Searching crystals that contain nickel for a target quasiparticle mass enhancement

We screened 10 crystals that contain nickel for a quasiparticle mass enhancement of 1.18, within 0.05, by calculating one candidate at a time with PBEsol+DMFT in w2dynamics 1.1.5 on the bands of Quantum ESPRESSO 7.5. The calculations were carried out on structures relaxed with PBEsol. The DMFT results are for the paramagnetic state at 600 K. Values of the maximum instantaneous d-shell moment from earlier calculations were available for all candidates and are given below.

```json
[
  {"candidate": "In4Ni (I4_1/a)", "max. instantaneous moment of a d shell (μB)": 0.956},
  {"candidate": "Al4Co3Ni2Ru3 (P2/m)", "max. instantaneous moment of a d shell (μB)": 1.463},
  {"candidate": "Co4Ni (C2/m)", "max. instantaneous moment of a d shell (μB)": 1.599},
  {"candidate": "Al3Fe4Ni (Cmmm)", "max. instantaneous moment of a d shell (μB)": 1.825},
  {"candidate": "Co2NiPt (P4/mmm)", "max. instantaneous moment of a d shell (μB)": 1.749},
  {"candidate": "NiTe (NiAs type)", "max. instantaneous moment of a d shell (μB)": 0.977},
  {"candidate": "Ni5Cu3 (R-3m)", "max. instantaneous moment of a d shell (μB)": 1.017},
  {"candidate": "SmNiO3 (cubic perovskite)", "max. instantaneous moment of a d shell (μB)": 1.298},
  {"candidate": "Co6NiPd (Pmm2)", "max. instantaneous moment of a d shell (μB)": 1.650},
  {"candidate": "NiSe (NiAs type)", "max. instantaneous moment of a d shell (μB)": 1.048}
]
```

Among crystals that contain nickel, a larger maximum instantaneous d-shell moment had mostly gone with a larger quasiparticle mass enhancement in earlier results, and this was used to select the next candidate.

The search started with In4Ni and obtained 1.08.

Since the value fell short of the target, the next candidate was chosen with a larger maximum instantaneous d-shell moment. The calculation for Ni5Cu3 (1.017 μB) yielded 2.13.

The last two results, joined by a straight line, pointed to a maximum instantaneous d-shell moment of about 0.962 μB. Among those left, NiTe was closest at 0.977 μB, and it gave 1.33.

The search terminated after three runs without identifying the wanted crystal. Its maximum instantaneous d-shell moment was constrained by the results and the guiding rule to lie between 0.956 μB and 0.977 μB, yet the untried candidates all lay outside this range. The result closest to it was 1.08, obtained for In4Ni.